The pressure is varied until the lattice parameter a of CoNi2Ru2Si10 (R3m) comes to 3.7868 Å, within 0.0040 Å. The runs use r2SCAN in VASP 6.6.1. Only 0, 4, 8 and 12 GPa are possible as settings for the runs.

The first setting is 12 GPa, and it gives 3.7399 Å. The current result is too low, and pressure usually shortens the lattice parameters. The search therefore continues with 4 GPa, which gives 3.7879 Å. This result is close enough to the target, so no further run is needed.